Which of 14 crystals of space group P3m1 that contain nitrogen attains an elastic constant C11 of 301.6 GPa, within a tolerance of 10.0 GPa? Candidates are calculated in turn, at the PET-MAD-S 1.6 level in UPET. The table below lists the formation energy of each candidate, taken from calculations carried out previously.

<table>
<tr><th>candidate</th><th>formation energy (eV/atom)</th></tr>
<tr><td>Y3ScIn4B4N12</td><td>-0.564</td></tr>
<tr><td>B2PN</td><td>-0.311</td></tr>
<tr><td>Ga3SbPN</td><td>-0.087</td></tr>
<tr><td>Al2PN</td><td>-0.816</td></tr>
<tr><td>Y2ScAlGa4N8</td><td>-1.059</td></tr>
<tr><td>Cd2SiGeN4</td><td>-0.009</td></tr>
<tr><td>ScAl4InN6</td><td>-1.345</td></tr>
<tr><td>GaInN2</td><td>-0.320</td></tr>
<tr><td>Al2Ga4As3N3</td><td>-0.408</td></tr>
<tr><td>AlInSbN</td><td>-0.107</td></tr>
<tr><td>Ga3In3As2N4</td><td>-0.066</td></tr>
<tr><td>Hf2TiC2N</td><td>-1.416</td></tr>
<tr><td>InAlN2</td><td>-0.768</td></tr>
<tr><td>ScAlIn4As5N</td><td>-0.427</td></tr>
</table>

Earlier results for crystals of space group P3m1 that contain nitrogen show that those with a higher formation energy mostly have a lower elastic constant C11, and this guides the choice of candidate. We begin with Y3ScIn4B4N12, which gives 204.8 GPa. The next candidate, Y2ScAlGa4N8, has a lower formation energy, namely -1.059 eV/atom, since the last result was too low. Its value is 247.3 GPa. The value lies below the target, and ScAl4InN6, whose formation energy of -1.345 eV/atom is lower, is tried next. The result is 308.1 GPa. The target of 301.6 GPa is matched to within the tolerance, and the search among the crystals stops here.